This entry searches 12 crystals of four elements for a shear modulus of 14.44 GPa. A deviation of 3.00 GPa is accepted. Each candidate is calculated in turn with PBEsol in VASP.

The table below lists one value per candidate. That value is the formation energy, taken from earlier calculations.

| candidate | structure | formation energy (eV/atom) |
|---|---|---|
| Cd2Hg3Te4Se | Imm2 | -0.241 |
| SnPb3Te3Se | P4/mmm | -0.380 |
| Al4SbAs2P | Cm | -0.352 |
| BPSO3 | P1 | -1.806 |
| ZrSnSe2S2 | C2 | -0.650 |
| SrCuPdGe2 | I-4m2 | -0.557 |
| BeCd2HgTe4 | Pmm2 | -0.277 |
| BaSrZr2O6 | Pmm2 | -3.380 |
| MgSc4CdO8 | F-43m | -3.143 |
| MgZn3Cd2S6 | P31m | -0.824 |
| Y3ScIn2N6 | Pmmm | -1.195 |
| Ta2SbAsO8 | P1 | -2.216 |

Earlier results for crystals of four elements show a trend. Those with a higher formation energy mostly have a lower shear modulus. This guides the choice of candidate.

1. The search starts with MgSc4CdO8. The result is 64.70 GPa.
2. The target is lower. Hence Y3ScIn2N6 is tried, whose formation energy is higher at -1.195 eV/atom. Its value is 115.69 GPa.
3. The step to Y3ScIn2N6 went the wrong way. The rule of thumb does not always hold. The formation energy is one factor among others. To bring the value down, I go to a crystal with a higher formation energy: Cd2Hg3Te4Se (-0.241 eV/atom). It gives 13.89 GPa.

This is the crystal sought. The search stops after three runs.